Using HSE06@PBE in GPAW, I search for the biaxial strain in the (001) plane at which the band gap of ZnSe (zinc blende) equals 2.384 eV, within 0.002 eV. Before these calculations, I relaxed the crystal structures with PBEsol. I can only run the calculation at the following settings: -2, -1, 0, +1 and +2 %.

I begin at 0 %, which gives 2.371 eV. The value so far is too low, but I do not yet know which way to go. A second run at -2 % gives 2.383 eV. With this I have reached 2.384 eV within the tolerance, after two runs in all.